# Searching point defects in crystals that contain palladium for a given change in volume per atom

Among 14 point defects in crystals that contain palladium, we look for one with a change in volume per atom within 0.100 % of 0.712 %. Calculations with HSE06 in the unnamed plane-wave code are run for one candidate at a time. Earlier calculations give the distance to the site's neighbours of each candidate, as listed in the table below.

```
candidate   crystal structure                      defect  mean distance to neighbours (Å)
CuPd                CsCl type  Sn-doped, cell of 32 atoms                            2.635
NiCuPd4Sn2               Pmmm  Ag-doped, cell of 32 atoms                            2.813
TiPd3                P6_3/mmc                    2.78% Au                            2.781
PdS                    P4_2/m   O-doped, cell of 32 atoms                            2.179
PdTe                NiAs type                    12.5% Bi                            3.106
CoPdO2                   R-3m  Cu-doped, cell of 28 atoms                            1.918
SrPdAs               P6_3/mmc  Ag-doped, cell of 24 atoms                            2.551
TaPd3                  I4/mmm  Nb-doped, cell of 36 atoms                            2.779
Pd9Sn2Bi               P4/mmm                      25% Cd                            2.846
CaPdBN                 P4/nmm   O-doped, cell of 32 atoms                            1.376
Pd2Si                   P-62m  Ni-doped, cell of 27 atoms                            2.326
LiZrAlPd                F-43m  Na-doped, cell of 32 atoms                            2.802
Ti2Pd                  I4/mmm  Hf-doped, cell of 27 atoms                            2.975
Mg2Pd3Si                 R-3m  Ge-doped, cell of 24 atoms                            2.507
```

Earlier results for point defects in crystals that contain palladium show that those with a larger distance to the site's neighbours mostly have a larger change in volume per atom. This guides the choice.

The first candidate is Hf-doped Ti2Pd, with a change in volume per atom of 1.359 %.

This is too high, so the next candidate should have a smaller distance to the site's neighbours: Ag-doped NiCuPd4Sn2, with 2.813 Å. It gives 1.822 %.

The rule of thumb fails for Ag-doped NiCuPd4Sn2, whose result moved away from the target. So the distance to the site's neighbours is not the whole story. We continue the search. Since the value is too high, we choose Sn-doped CuPd, whose distance to the site's neighbours is smaller, at 2.635 Å. Its result is 1.505 %.

A linear estimate based on the last two results points to a distance to the site's neighbours of about 2.190 Å. We take O-doped PdS, whose distance to the site's neighbours of 2.179 Å is closest among those left, and get -2.322 %.

The linear estimate from the last two results is a distance to the site's neighbours of about 2.541 Å. Of the crystals left, Ag-doped SrPdAs, at 2.551 Å, is nearest, and it gives 0.713 %.

This is the crystal we were looking for, so the search ends here.